Calculations with PBE in SIESTA 5.4.2 are used to find out which biaxial strain in its plane brings the mean nearest-neighbour distance of TaSe2 (single layer) to 2.644 Å, to within 0.002 Å. Only a fixed set of settings is available for the runs, namely -2, -1, 0, +1 and +2 %.

The search starts at 0 %, where the result is 2.635 Å. Because stretching a crystal usually moves its atoms apart, and the value at this point is too low, it makes sense to move to +1 %. This run gave 2.644 Å. This meets the target of 2.644 Å within the tolerance, and the search ends.